# Selection of films with (11-20) faces by surface energy

The objective is to find, among 11 films with (11-20) faces, a crystal whose surface energy is 1.23 J/m² within 0.07 J/m². Each candidate is calculated separately with PBEsol in VASP.

The candidates and their mean nearest-neighbour distance, as obtained in earlier calculations, are listed in the table below.

| candidate | crystal structure | film | mean nearest-neighbour distance (Å) |
|---|---|---|---|
| Al3GaBiAs3(11-20) | R3m | 10.3 Å | 2.483 |
| Li(11-20) | R-3m | 7.7 Å | 2.974 |
| MgCu3(11-20) | R-3m | 4.1 Å | 2.475 |
| FeCoNi(11-20) | P3m1 | 6.1 Å | 2.366 |
| AlInAs2(11-20) | R3m | 6.2 Å | 2.513 |
| AlN(11-20) | P6_3/mmc | 6.6 Å | 1.881 |
| Li2CdGe2Sn(11-20) | R3m | 6.7 Å | 2.690 |
| AlB3N4(11-20) | P3m1 | 6.7 Å | 1.545 |
| PbSbAsO6(11-20) | P312 | 5.1 Å | 1.870 |
| GeSnTeS(11-20) | R3m | 8.2 Å | 2.575 |
| SrZn2Sb2(11-20) | P-3m1 | 9.0 Å | 2.769 |

Previous results for films with (11-20) faces suggest that a larger mean nearest-neighbour distance is mostly accompanied by a lower surface energy. The next candidate is chosen on this basis. The first candidate is Li2CdGe2Sn(11-20), whose surface energy comes out as 0.61 J/m². With the result too low, a candidate with a smaller mean nearest-neighbour distance is selected, namely FeCoNi(11-20) at 2.366 Å. It yields 2.68 J/m². From a straight line through the previous two results, the target should lie at a mean nearest-neighbour distance of about 2.593 Å. The nearest remaining crystal, GeSnTeS(11-20) at 2.575 Å, gives 0.28 J/m². Drawing a straight line through the two most recent results gives a mean nearest-neighbour distance of roughly 2.492 Å. Among those left, Al3GaBiAs3(11-20) (2.483 Å) is nearest and yields 0.58 J/m². To raise the result, the next crystal has a smaller mean nearest-neighbour distance: MgCu3(11-20), at 2.475 Å. Its calculation gives 1.24 J/m². This crystal meets the target of 1.23 J/m² within the tolerance and is the one sought.